We want to find the biaxial strain in the (100) plane at which the volume per atom of B2AsN (P-4m2) reaches 9.413 Å³, within 0.020 Å³. To answer this, we run r2SCAN calculations in VASP. We are restricted here to a fixed set of settings, namely -1, 0, +1 and +2 %.

A first run at 0 % gives a value of 9.570 Å³. The result is too high. Physics helps with the next choice here: stretching a crystal usually gives it more volume. Following this, we move to −1 %, which gives 9.411 Å³. That lies close enough to the target of 9.413 Å³, and the search is complete after two runs. An interpolation between the runs places 9.413 Å³ exactly at about −0.99 %.